## Screening films that contain zirconium to match a target ionisation energy

In this example we had 10 films that contain zirconium and wanted to find one with an ionisation energy of 6.226 eV, within 0.100 eV. We calculated the ionisation energy with PBE in GPAW, one candidate at a time.

The following table shows the band gap for each candidate, taken from earlier calculations.

```
candidate       crystal structure                   film  band gap (eV)
BaSrZr2O6(100)              I-42m                  8.8 Å          3.573
ZrHfSe4(010)               P2_1/m                  7.9 Å          0.781
Sr2ZrHfO6(001)             P2_1/c                  8.8 Å          3.557
ZrGeTe4(110)               Cmc2_1                 11.5 Å          0.481
ZrSO(001)                   P2_13                 11.5 Å          1.962
ZrHfO4(010)                P2_1/c                  9.8 Å          4.053
ZrO2(100)                P4_2/nmc                  3.6 Å          3.618
Zr3S2O4(100)                    –  7 Å, S at the surface          1.394
ZrCdSeC(11-20)               P3m1                  6.0 Å          1.008
ZrHf3O8(010)                 Immm                  6.9 Å          3.872
```

From earlier results we knew that, for films that contain zirconium, the ionisation energy mostly rose with the band gap. So when we needed a higher ionisation energy, we looked at candidates with a larger band gap. Our first calculation was for ZrCdSeC(11-20), which gave 3.540 eV. This was too low, so next we chose a crystal with a larger band gap: ZrHf3O8(010), whose band gap is 3.872 eV. It gave 7.455 eV. Since the value was too high, the next candidate needed a smaller band gap. We took ZrSO(001) (1.962 eV), which gave 4.872 eV. We were below the target. Following the rule of thumb, we tried Sr2ZrHfO6(001), whose band gap of 3.557 eV is larger. The result was 5.733 eV. The result was below the target. We therefore picked ZrO2(100), with a larger band gap of 3.618 eV, and got 6.238 eV. Since this matched the target of 6.226 eV closely enough, we had found the crystal we wanted.